This experiment searches 9 crystals of space group P-4m2 that contain gold for a Young's modulus of 135.5 GPa, with a tolerance of 6.0 GPa. The Young's modulus of each candidate is obtained separately with MACE-MPA-0 in MACE 0.3.16.

Earlier calculations give the following values of volume per atom for the candidates.

```
candidate	volume per atom (Å³)
Mn2Au3Rh3	15.62
GaAu2Sn2Sb	24.97
In2Au2SnSb	25.83
Mn2Ni3Au3	14.45
InAu2Sn2Sb	26.14
AlIn2AuSb4	32.86
Mn2Au3Ir3	15.57
Fe2Ni3Au3	13.97
InAuSb2	32.91
```

For crystals of space group P-4m2 that contain gold, previous results show that the Young's modulus is mostly lower where the volume per atom is larger. The next candidate is chosen with this in mind.

First to be calculated is In2Au2SnSb, with 24.5 GPa.

Since the value lies below the target, Fe2Ni3Au3 is chosen for its smaller volume per atom of 13.97 Å³. Its result is 138.8 GPa.

This crystal is therefore the one sought, and no further candidates are examined.